To find which of 13 crystals that contain thallium reached an elastic constant C12 of 9.5 GPa, within 1.0 GPa, candidates were calculated singly with PET-MAD-S 1.6 in UPET 0.3.1. Earlier calculations had already given the formation energy of each candidate, as listed below.

```
candidate      structure  formation energy (eV/atom)
TlBiTeSe             R3m                     -0.4514
Y3TlP4             Pm-3m                     -1.2734
InTlBi2           P4/mmm                      0.0629
Tl2CuAgTe4           I-4                     -0.1885
Li3TlTe3           Pm-3m                     -0.6301
TlCl           rock salt                     -1.1933
Tl2SnAs2S6           P-3                     -0.4205
TlSiP                R3m                      0.1482
NaTlGeF6           F-43m                     -2.6957
TlCl           CsCl type                     -1.2025
TlI            CsCl type                     -0.8809
CaTlBi      half-Heusler                     -0.3151
TlCuSn2P4            I-4                     -0.0609
```

Among crystals that contain thallium, a higher formation energy had mostly gone together with a higher elastic constant C12 in earlier results. The search made use of this. The first candidate was TlBiTeSe, with an elastic constant C12 of 17.1 GPa. Since the value was above the target, TlI was tried next, with a lower formation energy of -0.8809 eV/atom. The result was 9.3 GPa. With that result, the search had found its crystal after two runs.